MgTiCo6C2 (P4/mmm): setting the mean nearest-neighbour distance by strain along [100] under uniaxial stress

The aim is to find the strain along [100] under uniaxial stress at which the mean nearest-neighbour distance of MgTiCo6C2 (P4/mmm) reaches 2.019 Å, to within 0.001 Å. Calculations with MACE-MPA-0 in MACE are used for this. The choice of setting is confined to -2, -1, 0, +1 and +2 %.

The search starts at 0 %, which gives 2.022 Å. Because stretching a crystal usually moves its atoms apart, a value that is too high points towards -1 %. That setting yields 2.019 Å. That is close enough to 2.019 Å, and the search finishes here.